Let me now determine at which share of Ga replaced by Al the band gap of GaSb (zinc blende) equals 0.43 eV to within 0.02 eV. I calculate it with PBE, running GPAW 26.7.0. I can only run the calculation at 0, 50, 75 and 100 %, so I will restrict the search to these settings.

Starting at 100 %, I find 1.23 eV. My first run used a setting at one end of the range, and the value came out too high. That leaves settings on one side only, so I try 75 % next, which gives 0.43 eV. This is near enough to 0.43 eV, and the search is finished.